The biaxial strain in the (0001) plane giving a mean nearest-neighbour distance of 1.9463 Å ± 0.0020 Å for Ga3InO6 (R3) is sought. Runs are made with PET-OMAD-S+D3(BJ) in UPET. Runs are possible only at the following settings: 0, +1, +2 and +3 %.

The first run is made at +2 %. Result: 1.9665 Å. Because stretching a crystal usually moves its atoms apart, and the value obtained so far is too high, the search was moved to 0 %. This run gave 1.9464 Å. This meets the target of 1.9463 Å within the tolerance. No further runs were made.